Here the goal is a surface energy of 0.8 J/m², to within 0.1 J/m², and the candidates are 13 films with (001) faces. Using PBE in Quantum ESPRESSO 7.5, we calculate them one at a time. From previous calculations, the candidates have these values of mean nearest-neighbour distance:

| candidate | crystal structure | film | mean nearest-neighbour distance (Å) |
|---|---|---|---|
| Ni3Si2Ge(001) | Pmmn | 14.3 Å | 2.34 |
| NiB(001) | Cmcm | 7.5 Å | 1.93 |
| Co3Se4(001) | C2/m | 10.7 Å | 2.31 |
| NaHg(001) | Cmcm | 5.3 Å | 3.15 |
| GaPt(001) | P2_13 | 9.9 Å | 2.57 |
| HfMoSi(001) | Pnma | 16.4 Å | 2.59 |
| Hg(001) | bcc | 3.8 Å | 3.48 |
| Ag(001) | fcc | 12.4 Å | 2.91 |
| Ni2Cu3(001) | C2/m | 12.0 Å | 2.47 |
| ZrHf2C3(001) | Immm | 9.9 Å | 2.23 |
| MnO2(001) | rutile | 4.3 Å | 1.81 |
| NiBi2(001) | C2/m | 21.8 Å | 2.69 |
| ScN(001) | rock salt | 15.8 Å | 2.22 |

For films with (001) faces, earlier results show that mean nearest-neighbour distance and surface energy tend to move in opposite directions: a larger mean nearest-neighbour distance mostly means a lower surface energy. We use this to pick the next candidate.

Our first calculation, for NaHg(001), gives 0.2 J/m². The value lies below the target. A crystal with a smaller mean nearest-neighbour distance should help, so Ag(001) (2.91 Å) is next, giving 0.8 J/m². That matches the target of 0.8 J/m², so this crystal is the one the search was after.